**A search over crystals that contain barium for a given formation energy**

Which of these 15 crystals that contain barium has a formation energy of -2.320 eV/atom, within 0.100 eV/atom? To find out, I calculate the formation energy for one candidate at a time with PBE in GPAW. We already have the mean nearest-neighbour distance of each candidate from earlier calculations. I have listed them here:

```
candidate,structure,mean nearest-neighbour distance (Å)
BaSr2Ru3O9,P4/mmm,2.149
BaCuIrAs2,I-4m2,2.675
BaCd2SeC,P3m1,2.592
Rb2BaSrBr6,P2_1/c,3.193
BaSn3Pb2O9,P4/mmm,2.233
Ba2TeO,P3m1,2.785
Ba2Zr2TiPbO9,P3m1,2.171
BaLaAl8,Cmmm,2.805
BaZr2TiPb2O9,P3m1,2.136
Ba2ZnReO6,Fm-3m,2.152
BaZrTe3,P6_3/mmc,3.102
BaSrTiSnO6,I-4,2.154
BaAl2Si2,Pnma,2.690
BaIn4Si3,P4/mmm,2.867
Ba2MnCrO6,P-3m1,2.119
```

In earlier results for crystals that contain barium, the ones with a larger mean nearest-neighbour distance were mostly also the ones with a higher formation energy, and that guided the order of the search. The first calculation, for BaSn3Pb2O9, gave -1.609 eV/atom. Since the result is above the target, I moved to a smaller mean nearest-neighbour distance and took Ba2MnCrO6 (2.119 Å), which gave -2.271 eV/atom. Since that is close enough to -2.320 eV/atom, this crystal is the one the search was meant to find, and the search ends after two runs.